Find which of 13 crystals of two elements has an elastic constant C44 within 5 GPa of 84 GPa. Each candidate is calculated in turn, using MEAM in LAMMPS 22 Jul 2025. From earlier calculations, the volumes per atom of the candidates are as follows.

```
candidate           volume per atom (Å³)
CoCu (P4/nmm)                     11.587
CoCu3 (Cu3Au type)                11.794
Ni5Pd3 (I4/mmm)                   12.654
CoPt (CsCl type)                  13.170
MnCo7 (P4/mmm)                    11.115
AlPd8 (I4/mmm)                    14.335
Co2Ni (I4/mmm)                    11.013
V3Ni2 (I4/mmm)                    12.621
CoCu3 (R-3m)                      11.682
AlN (rock salt)                    8.560
CoNi2 (CdI2 type)                 10.971
YMg (CsCl type)                   26.609
CoNi7 (Fm-3m)                     10.952
```

In earlier results for crystals of two elements, the volume per atom and elastic constant C44 mostly move in opposite directions, a larger volume per atom going with a lower elastic constant C44. This shapes the choice.

Candidate 1 is Co2Ni, with an elastic constant C44 of 102 GPa. Above target, so the next candidate has a larger volume per atom. This is V3Ni2, at 12.621 Å³, giving 70 GPa. From the last two results, a straight line places the target at about 11.918 Å³ in volume per atom. We take CoCu3 (Cu3Au type) (11.794 Å³) and obtain 87 GPa. This is the crystal we were looking for, so the search ends here.